### Thickness of a film with (001) faces needed for a given ionisation energy in AlN (rock salt)

Target for AlN (rock salt): ionisation energy of 4.65 eV, tolerance 0.01 eV. The setting varied is thickness of a film with (001) faces. Calculations use PBE in GPAW. These calculations start from structures relaxed with PBEsol. Only 4, 10.1, 16.2 and 22.2 Å are open for calculation.

The first calculation, at 10.1 Å, returns 4.76 eV. Above target. One run does not show which way to go, so 4 Å is tried next: 4.93 eV.

The result moved away from the target, so 16.2 Å, on the other side, is next: 4.71 eV. Moving further in the same direction, to 22.2 Å: 4.65 eV. This is within tolerance of the target, so the search ends.

Runs so far, in the order they were carried out:

| thickness (Å) | ionisation energy (eV) |
|---|---|
| 10.1 | 4.76 |
| 4 | 4.93 |
| 16.2 | 4.71 |
| 22.2 | 4.65 |